We seek, among 10 crystals of four elements, a crystal whose net spin moment per atom is 0.168 μB to within 0.006 μB. Each candidate is calculated in turn using vdW-DF-C09 in SIESTA 5.4.2. The geometries used here come from an earlier relaxation with PBE+D3(BJ).

The table lists the density of states near the Fermi level of every candidate, taken from earlier calculations.

| candidate | DOS within 0.2 eV of the Fermi level (states/eV per atom) |
|---|---|
| MnAlGaSe4 (R3m) | 0.24 |
| ZrVSe2S2 (Pm) | 0.51 |
| TaReSe2S2 (P3m1) | 0.73 |
| NbReSe2S2 (P3m1) | 0.77 |
| VSbN2Cl2 (R3m) | 0.38 |
| VAlTe2Se2 (Pm) | 0.51 |
| ReWSeS3 (P3m1) | 0.53 |
| VReTeS3 (P3m1) | 0.72 |
| VFeTe2S2 (Cm) | 0.52 |
| TaReSeS3 (P3m1) | 0.73 |

In earlier results for crystals of four elements, crystals with a higher density of states near the Fermi level mostly have a smaller net spin moment per atom. This rule, which applies to crystals of four elements, directs the search. A first calculation, for MnAlGaSe4, yields a net spin moment per atom of 0.641 μB. The result exceeds the target. We therefore choose TaReSe2S2, whose density of states near the Fermi level is higher (0.73 states/eV per atom), and obtain 0.023 μB. The result is below target, so a lower density of states near the Fermi level is called for. ReWSeS3 has 0.53 states/eV per atom and comes out at 0.060 μB. The result falls short of the target. We therefore choose ZrVSe2S2, whose density of states near the Fermi level is lower (0.51 states/eV per atom), and obtain 0.172 μB. The search therefore ends with this crystal.